**Selection of a crystal of prescribed density from crystals that contain germanium**

Objective: one of 8 crystals that contain germanium with a density of 6.25 g/cm³, to within 0.07 g/cm³. Method: PBE in VASP, one candidate per run.

The mean atomic mass of each candidate is known beforehand and listed below.

```
candidate         mean atomic mass (u)
Ga2GeO5 (Cmcm)                      37
MgGe3N (P3m1)                       51
GeB4P (P6/mmm)                      24
Ge2Sn (Fmmm)                        88
SiGe3 (I4/mmm)                      61
GeSn2O3 (Pmmn)                      60
CoSiGe3 (P6/mmm)                    61
In2GeO2 (I4/mmm)                    67
```

Earlier results for crystals that contain germanium show that a higher mean atomic mass mostly accompanies a higher density. This trend guides the choice of candidates. For MgGe3N, the first candidate, the calculated density is 4.52 g/cm³. The last value lies below the target. Moving to a higher mean atomic mass, Ge2Sn (88 u) is calculated, and 6.56 g/cm³ is obtained. Since the result is too high, the next candidate has a lower mean atomic mass. In2GeO2, with 67 u, gives 6.24 g/cm³. The crystal therefore matches the target of 6.25 g/cm³ within tolerance, after three runs.